## Selection of a crystal with a required formation energy from crystals that contain germanium

The aim is to identify, among 11 crystals that contain germanium, one whose formation energy equals -1.9667 eV/atom within 0.0900 eV/atom. Each candidate is calculated separately in MACE 0.3.16 using MACE-MPA-0.

The table below shows the mean nearest-neighbour distance of each candidate, as obtained in earlier calculations.

\begin{tabular}{lrr}
\hline
candidate & structure & mean nearest-neighbour distance (Å) \\
\hline
GeTeS4 & Cmmm & 2.4787 \\
HfSiGeSe6 & P2 & 2.3665 \\
Ge2Bi2O7 & Fd-3m & 2.0287 \\
Mg2ZnGeO4 & Amm2 & 2.0046 \\
Ge3Te2S & I4/mmm & 2.8038 \\
NiPtGe2 & Pmn2\_1 & 2.4567 \\
GeO2 & C222\_1 & 1.7527 \\
Zr2SiGeO8 & I-4 & 1.8048 \\
GeS & rock salt & 2.7282 \\
HfGe2SnO8 & P2/m & 1.9519 \\
HfNiSiGe & Pmn2\_1 & 2.4433 \\
\hline
\end{tabular}

The search is guided by earlier results for crystals that contain germanium: in these, a larger mean nearest-neighbour distance is mostly accompanied by a higher formation energy. The initial calculation, for GeS, returns -0.2024 eV/atom. Too high, so Ge2Bi2O7 is tried next, with a smaller mean nearest-neighbour distance of 2.0287 Å. Its result is -1.6054 eV/atom. A straight line through the last two results puts the target at a mean nearest-neighbour distance of about 1.8486 Å. Among the remaining candidates, Zr2SiGeO8 comes nearest, with 1.8048 Å, and it gives -2.9418 eV/atom. A linear estimate from the two most recent results places the target near a mean nearest-neighbour distance of 1.9682 Å. The closest remaining candidate is HfGe2SnO8 (1.9519 Å), which yields -2.2176 eV/atom. From the last two results, a linear estimate suggests a mean nearest-neighbour distance of about 2.0029 Å. The nearest candidate still available is Mg2ZnGeO4, with a mean nearest-neighbour distance of 2.0046 Å. It returns -1.9150 eV/atom. The result is within the tolerance, and the search ends with this crystal.